The task is to find which of 13 crystals of space group P6_3/mmc reaches a volume per atom of 17.26 Å³ ±0.20 Å³. Candidates are run one by one with MACE-MPA-0 in MACE 0.3.16. The mean atomic mass is already known for each candidate:

| candidate | mean atomic mass (u) |
|---|---|
| In2Cd2O5 | 59.38 |
| LuYO3 | 62.37 |
| LiCuSn | 63.07 |
| CoNi3 | 58.75 |
| LiInO2 | 38.44 |
| NbCo2 | 70.26 |
| HfAl2 | 77.48 |
| Mg2AlInO5 | 30.05 |
| YAlCo3Si | 53.46 |
| TaC | 96.48 |
| Pt2Si3 | 94.88 |
| Hf2AlC | 98.99 |
| BaPdSe3 | 96.13 |

For crystals of space group P6_3/mmc, previous calculations show mean atomic mass and volume per atom mostly rising together: a higher mean atomic mass, a larger volume per atom. The choice follows from that.

First up: LuYO3, giving 14.81 Å³.

Fell short. Next, HfAl2, whose mean atomic mass is higher at 77.48 u, gives 17.38 Å³.

This crystal fits, so the search stops.